Target: a mean nearest-neighbour distance of 2.0970 Å for Ti4NbN5 (C2/m), within 0.0020 Å. The setting to vary is the biaxial strain in the (010) plane. All runs use PBEsol in SIESTA 5.4.2. Only -1, 0, +1 and +2 % can be used. Other settings are not available for runs.

At +2 %, the first calculation gives 2.1185 Å. So far the result is too high. Since stretching a crystal usually moves its atoms apart, the search moves to +1 %. That run gives 2.1077 Å. A straight line through the last two runs reaches the target at about 0.0 %. The nearest available setting is 0 %. It gives 2.0958 Å. The target is met. The search ends here, after three runs.